Using GPAW with PBEsol, runs at several values of the biaxial strain in the (001) plane are made until the band gap of NaBr (rock salt) is within 0.01 eV of 4.01 eV. Runs are available only at the following settings: 0, +1.5, +3 and +4.5 %.

A first run at 0 % yields 4.08 eV. Since the first value, taken at one end of the available settings, was too high, the remaining candidates all lie on a single side. Next comes +3 %, and it gives 3.93 eV. A linear estimate from the last two runs points to about +1.4 %. The run is made at +1.5 %, the nearest available setting, and yields 4.00 eV. That is within the tolerance of the target, so the search ends after three runs in total.